How the thickness of a film with (110) faces can be chosen to give FeNi (P4/mmm) a required surface energy

Our question concerns FeNi (P4/mmm): for which thickness of a film with (110) faces is its surface energy equal to 2.583 J/m², within a tolerance of 0.003 J/m²? We answer it by calculation, using MACE with MACE-MPA-0. The calculations can be carried out only at the following settings: 5.3, 7.1, 8.9 and 10.7 Å.

At 8.9 Å, the calculated value is 2.576 J/m². The value is below the target, but one run alone does not show which way to move. A second run at 5.3 Å yields 2.386 J/m². That step moved away from the target. The next run is therefore on the other side, at 10.7 Å, and gives 2.583 J/m². This is within the tolerance of the target, so the search ends here after three runs.

All of the calculations described above are gathered below, listed in the order in which they were made.

```
thickness (Å)  surface energy (J/m²)
8.9                            2.576
5.3                            2.386
10.7                           2.583
```